The task is to find, among 10 crystals of space group Immm, a crystal whose maximum zone-centre phonon frequency without LO shift is 975.94 cm⁻¹, within 30.00 cm⁻¹. Each candidate is calculated in turn with PBEsol as implemented in the unnamed plane-wave code. As a starting point, the table below gives the mean nearest-neighbour distance of each candidate, taken from earlier calculations.

| candidate | mean nearest-neighbour distance (Å) |
|---|---|
| Mg3RuC4 | 1.81 |
| YSc4N5 | 2.23 |
| TaAl2N3O | 1.85 |
| Ti2VC3 | 2.10 |
| Y3In2N5 | 2.38 |
| Ba3LaPb2 | 3.48 |
| Na3Ag2Cl5 | 2.75 |
| Hf3SnO8 | 2.08 |
| VMo3 | 2.67 |
| NbPt2 | 2.78 |

In crystals of space group Immm, as earlier results show, those with a larger mean nearest-neighbour distance mostly have a lower maximum zone-centre phonon frequency without LO shift. The search is directed accordingly.

1. Starting with Y3In2N5, we obtain a maximum zone-centre phonon frequency without LO shift of 570.07 cm⁻¹.
2. This is too low, so a crystal with a smaller mean nearest-neighbour distance comes next: TaAl2N3O, whose mean nearest-neighbour distance is 1.85 Å. It gives 994.53 cm⁻¹.

No further crystals need to be examined, since this one meets the target within the tolerance.